The question is which of 10 crystals of space group P4/mmm has a formation energy of -0.6581 eV/atom, within 0.1000 eV/atom. I calculated candidates one at a time using r2SCAN in VASP 6.6.1. From earlier calculations I have the mean nearest-neighbour distance for every candidate:

```
candidate,mean nearest-neighbour distance (Å)
GaPt6Sb,2.78
Cs2IBr,3.84
SrSc2HfO6,2.13
LaTiSO2,2.24
Ti2TaRu4Mo,2.67
SnPb3Te4,3.23
CdPdO2,2.14
Y2Ga8Cu,2.76
LaInN2,2.49
RbHf2GaO6,2.06
```

Among crystals of space group P4/mmm, a larger mean nearest-neighbour distance has mostly gone with a higher formation energy in earlier results, so I let that guide which candidate to try.

The first candidate is Ti2TaRu4Mo, and its formation energy comes out as -0.4057 eV/atom.

Above the target, so I went to a smaller mean nearest-neighbour distance. LaInN2 (2.49 Å) gives -0.6236 eV/atom.

Done: LaInN2 gives -0.6236 eV/atom, which is within tolerance, after two runs in total.